Matching a chosen bulk modulus within crystals that contain copper

One at a time, 11 crystals that contain copper are calculated with PET-MAD-S 1.6 in UPET until one has a bulk modulus of 86 GPa, within 5 GPa. From earlier calculations, the candidates have the following values of volume per atom.

```
candidate           volume per atom (Å³)
Ta4Cu3 (P6/mmm)                     15.2
NaCuICl (P4/mmm)                    23.9
CsY2CuS4 (Cmcm)                     24.3
In2Cu2Se3S (C2)                     23.7
CuAg3Ge4P4S4 (R3m)                  20.9
In4Cu (Ccce)                        23.2
Zn2Cu3 (R-3m)                       12.4
Cu3I2Br (Cm)                        25.7
TiCu4GeS6 (Cm)                      18.4
ZnCu2SnSe2S2 (C2)                   21.5
Cu3Pt (Cu3Au type)                  12.5
```

Among crystals that contain copper, a larger volume per atom has mostly gone with a lower bulk modulus in earlier results. The search uses this as a guide, within crystals that contain copper.

Cu3I2Br is calculated first and gives 48 GPa. Below the target, so the search moves to a smaller volume per atom. ZnCu2SnSe2S2, with 21.5 Å³, gives 66 GPa. Too low. The next candidate should have a smaller volume per atom, so TiCu4GeS6 (18.4 Å³) is tried. It gives 79 GPa. Linear estimate from the last two results: a volume per atom of about 16.7 Å³. The closest remaining candidate is Ta4Cu3, at 15.2 Å³. It gives 175 GPa. Nothing suitable turned up in four runs. The guiding rule, applied to the results to date, places the volume per atom between 15.2 Å³ and 18.4 Å³. No untested candidate lies in that interval. The closest value was that of TiCu4GeS6, at 79 GPa.